The task is to find the pressure at which Si7C (P3m1) has a mean nearest-neighbour distance of 2.195 Å, within 0.002 Å. Calculations with MEAM in LAMMPS provide the answer. For this task, you pick your runs from 0, 1.5, 3 and 6 GPa and from nothing else.

Run one uses 6 GPa and returns 2.170 Å.

So far the result is too low. We know that pressure usually brings the atoms closer together. This tells us which side to search, and the next run uses 3 GPa, which gives 2.187 Å.

From a linear estimate, the target lies at about 1.6 GPa. You run the nearest setting, 1.5 GPa, which gives 2.196 Å.

This lies within the tolerance, so the search stops.